Finding a target minimum direct gap for SiO2 (P3_221) by varying the thickness of a film with (0001) faces

At which thickness of a film with (0001) faces does the minimum direct gap of SiO2 (P3_221) reach 3.79 eV, within 0.01 eV? We answer this with calculations using PBEsol in VASP 6.6.1. Runs are available at 5.5, 9.1, 12.7 and 16.4 Å and at no other settings.

We start at 16.4 Å and get 3.83 eV.
The value from the first run, made at the end of the range, is too high. The remaining settings all lie on one side, so 9.1 Å comes next. It yields 3.73 eV.
With the target between the runs at 9.1 Å and 16.4 Å, the natural next step is 12.7 Å. There we obtain 3.79 eV.
This lies within the tolerance, so we are done.

For reference, here are all the runs from this section, in the order they were carried out.

\begin{tabular}{lr}
\hline
thickness (Å) & minimum direct gap (eV) \\
\hline
16.4 & 3.83 \\
9.1 & 3.73 \\
12.7 & 3.79 \\
\hline
\end{tabular}